At which biaxial strain in the (0001) plane does the mean nearest-neighbour distance of GaInSbP (P3m1) come to 2.54 Å, within 0.01 Å? The question was answered with PBE calculations carried out in CP2K 2026.2. Runs are available at -2.4, -1.2, 0 and +1.2 % and at no other settings, which means the setting in question can only be one of these.

The first run, at -1.2 %, gives 2.51 Å. It is known that stretching a crystal usually moves its atoms apart. With the current value too low, this pointed the search toward 0 %, and the run there gave 2.52 Å. The result moved toward the target without reaching it, so the search goes on to +1.2 %, where the value is 2.54 Å. The result is within the tolerance of the target, which concludes the search.